The aim is to locate the thickness of a hydrogen-capped film with (111) faces for which the ionisation energy of Sn (diamond) comes to 4.63 eV within 0.02 eV, using r2SCAN in GPAW 26.7.0. We can run the calculation at 3.8, 7.6, 11.3 and 15.1 Å and at no other setting.

At 3.8 Å, the first result is 5.07 eV. The first run used the setting at the very end of the range, and its result was too high, so the search continued with the settings on the only side left, beginning with 7.6 Å. It gave 4.81 eV. The change was in the right direction, though not enough of it, so the next run continues to 11.3 Å. The result is 4.69 eV. Continuing in the same direction to 15.1 Å, since the previous step did not go far enough, gives 4.63 eV. That is within the tolerance of the target, so the search stops here.